# Search among crystals of space group Fm-3m for a target mean nearest-neighbour distance

This section records a search among 12 crystals of space group Fm-3m for one with a mean nearest-neighbour distance of 2.7072 Å, within 0.0400 Å. Each candidate was calculated in turn with PBE+D3 in CP2K.

For all candidates, the mean atomic mass was known beforehand. It is listed here.

```
candidate   mean atomic mass (u)
Cs2SnI6                      127
Cs2InAgBr6                    97
Li3Cd                         33
Cs2InCuBr6                    92
Cs2InAuBr6                   106
Cs2CaZnBr6                    85
LaB12                         21
Ba2SbPO6                      52
K2LuAgCl6                     57
Cs2AgSbBr6                    97
Li3Ag                         32
Li3Sb                         36
```

Among crystals of space group Fm-3m, earlier results show that those with a higher mean atomic mass mostly have a larger mean nearest-neighbour distance. I used this to guide the choice.

I started with Cs2InCuBr6, which gives 2.9218 Å. The result lies above the target, so the next candidate was Cs2CaZnBr6, with a lower mean atomic mass of 85 u. Its result is 2.9340 Å. Against the rule of thumb, Cs2CaZnBr6 took the result further from the target. The mean atomic mass alone does not decide the outcome, and the search goes on. Since the result is too high, the next candidate has a lower mean atomic mass. I chose K2LuAgCl6 (57 u), which gives 2.8002 Å. A straight line through the last two results puts the target at a mean atomic mass of about 38 u. Of the remaining candidates, Li3Sb comes nearest, at 36 u. It gives 2.7861 Å. Since the result is too high, the next candidate has a lower mean atomic mass. I chose Li3Ag (32 u), which gives 2.7170 Å. This crystal meets the target of 2.7072 Å, and I ended the search here.